**Effective hole mass of Si3GeO8 (Immm) as a function of shear strain between [010] and [001]**

Target: effective hole mass of Si3GeO8 (Immm) at 1.38 mₑ ± 0.01 mₑ. Variable: shear strain between [010] and [001]. Method AM05, program VASP. Structures relaxed beforehand with PBE. Runs are available only at 0, +1.5, +3 and +4.5 %.

Initial setting 0 %, result 1.29 mₑ. Result of the first run is below the target. That run already sat at the limit of the range, so the search can only move one way. +3 % gives 1.34 mₑ.

From a linear fit to the last two runs, target near +5.4 %. Closest setting +4.5 % gives 1.38 mₑ. That meets the tolerance. No further runs needed.